I tried to identify which of 8 crystals of space group P3m1 has a band gap matching 2.166 eV within 0.080 eV. For this I ran r2SCANh calculations in the unnamed plane-wave code, one candidate at a time. For the geometry of each crystal I used structures relaxed earlier with r2SCAN.

For every candidate the mean atomic mass was known beforehand, as shown in the table.

```
candidate   mean atomic mass (u)
Ga5InP6                    54.11
Al5GaAs3P3                 43.53
Ga5InSb6                   99.50
Ga5InAs6                   76.08
Sc3Ga2InN6                 39.43
Ga5InN6                    45.62
ScAl5N6                    21.99
Mg2Zn2SeS3                 44.32
```

My choice was guided by a trend in earlier results for crystals of space group P3m1: those with a higher mean atomic mass mostly have a smaller band gap. I started with Ga5InSb6, which gave 0.510 eV. The value was too low. I therefore picked Ga5InP6, with a lower mean atomic mass of 54.11 u, and got 1.786 eV. The straight line through the two most recent results meets the target at a mean atomic mass of about 40.59 u. The nearest candidate still left was Sc3Ga2InN6 (39.43 u), which gave 2.141 eV. I took this crystal as the answer, having made three runs.